This search concerns Ge3SnSe4 (Pm): which strain along [010] under uniaxial stress gives a transverse strain of -0.27 %, within 0.06 %? Each run is a rev-vdW-DF2 calculation in VASP 6.6.1. The settings available for the runs are -1.5, -0.75, +0.75 and +1.5 %, and no others.

The first run, at -0.75 %, gives 0.30 %. Because a crystal that is stretched in one direction usually shrinks across it and the current value is too high, the next setting to try is +1.5 %. This yields -0.59 %. A straight line through the last two runs reaches the target at about +0.69 %. The nearest available setting is +0.75 %, which gives -0.28 %. The result matches the target within the tolerance, so we stop here.

For reference, here are all the runs from this search, in the order they were carried out:

```
strain (%)  transverse strain (%)
-0.75                        0.30
1.5                         -0.59
0.75                        -0.28
```